Which shear strain ε_xy gives YN (rock salt) the desired band gap

We ask at which shear strain ε_xy the band gap of YN (rock salt) reaches 0.49 eV, within 0.01 eV. r2SCAN calculations in the unnamed code answer this. Calculations are available only at 0, +0.29, +0.57, +0.86, +1.14, +1.43, +1.71 and +2 %.

We start at 0 %. This gives 0.58 eV. The search began at an end of the available settings. That result exceeds the target. The next candidate is +1.14 %, on the only side left. It yields 0.52 eV. A linear estimate from the last two runs gives about +1.71 %. We run at +1.71 %, the closest setting, and obtain 0.49 eV. The target is reached within the tolerance. In total, three runs were made.